The aim was to find which of 8 crystals of space group I4_1/amd that contain tungsten had a density of 13.775 g/cm³, within 0.400 g/cm³. The density was calculated with PBEsol in VASP, one candidate at a time. For all candidates, the mean atomic mass had been known in advance:

```
candidate  mean atomic mass (u)
WMo                       139.9
CaWO4                      48.0
BaWO4                      64.2
W2N                       127.2
WO2                        71.9
VW                        117.4
MgWO4                      45.4
NbWSi4                     64.8
```

In earlier results for crystals of space group I4_1/amd that contain tungsten, those with a higher mean atomic mass had mostly shown a higher density. The candidates were selected on this basis.

The search started with CaWO4, for which the result was 5.319 g/cm³. Since the value was below the target, the search moved to a higher mean atomic mass with VW, at 117.4 u, which gave 13.536 g/cm³. This was the crystal that had been looked for, and the search ended.